Target: lattice parameter c of MoSi2 (I4/mmm) equal to 7.89 Å within 0.01 Å, varying pressure. Method RPBE, code Quantum ESPRESSO. Only 0, 2.5, 5 and 7.5 GPa can be run, and nothing in between.

First run, at 7.5 GPa: 7.81 Å. The value so far is too low. Since pressure usually shortens the lattice parameters, the next setting to try is 5 GPa, which gives 7.83 Å. Continuing in the same direction to 2.5 GPa gives 7.86 Å. A straight line through the last two runs hits the target at about 0.0 GPa. The nearest available setting is 0 GPa, which gives 7.89 Å. This is on target: 7.89 Å at 0 GPa. Total: four runs.